Calculations with CP2K 2026.2 at the PBE level are used to find the thickness of a hydrogen-capped film with (110) faces at which SiC (zinc blende) has a minimum direct gap of 3.169 eV ± 0.050 eV. Calculations are available only at 4.6, 6.2, 7.7 and 9.2 Å.

The search starts at 6.2 Å, which gives 2.715 eV. The value is below the target, and the direction of change is not yet known. A second run at 9.2 Å gives 2.250 eV. The previous change increased the deviation. A run at 4.6 Å, in the opposite direction, gives 3.174 eV. This is within the tolerance, and the search ends.

Each run is given below, in the sequence in which it was carried out.

| thickness (Å) | minimum direct gap (eV) |
|---|---|
| 6.2 | 2.715 |
| 9.2 | 2.250 |
| 4.6 | 3.174 |